# A crystal with a chosen effective hole mass from among crystals of three elements

Which of 16 crystals of three elements has an effective hole mass of 0.37 mₑ, within 0.05 mₑ? We calculate the effective hole mass one candidate at a time with SCAN in VASP 6.6.1. We used structures previously relaxed at the PBEsol level.

Earlier calculations provide the following band gaps for the candidates.

<table>
<tr><th>candidate</th><th>band gap (eV)</th></tr>
<tr><td>HfGeO4 (Pmmn)</td><td>1.62</td></tr>
<tr><td>LiNbO3 (C2/m)</td><td>4.05</td></tr>
<tr><td>AlGaSe3 (Cm)</td><td>1.04</td></tr>
<tr><td>KGaO2 (P6_3/mmc)</td><td>1.48</td></tr>
<tr><td>CaSnO2 (Pmma)</td><td>1.00</td></tr>
<tr><td>Si2PbN4 (Cc)</td><td>1.16</td></tr>
<tr><td>Ga2InN3 (P3m1)</td><td>0.72</td></tr>
<tr><td>YAlN2 (R-3m)</td><td>1.10</td></tr>
<tr><td>SrIn2P2 (P6_3/mmc)</td><td>0.73</td></tr>
<tr><td>ZrSiO4 (I4_1/a)</td><td>4.82</td></tr>
<tr><td>KAgTe (P4/nmm)</td><td>1.15</td></tr>
<tr><td>Zn3Se2S (Imm2)</td><td>2.04</td></tr>
<tr><td>YSc2N3 (P4/mmm)</td><td>0.30</td></tr>
<tr><td>Al6Sb5As (Cm)</td><td>1.24</td></tr>
<tr><td>Zr5SiN8 (F-43m)</td><td>1.06</td></tr>
<tr><td>ScAlO3 (R-3)</td><td>5.12</td></tr>
</table>

Since earlier results for crystals of three elements mostly pair a larger band gap with a larger effective hole mass, we choose candidates accordingly.

We start with Zr5SiN8, which gives 0.74 mₑ. The value is above the target. The next candidate should have a smaller band gap. YSc2N3 has 0.30 eV, and it gives 0.35 mₑ. With this result the crystal meets the target of 0.37 mₑ, and we stop after two runs.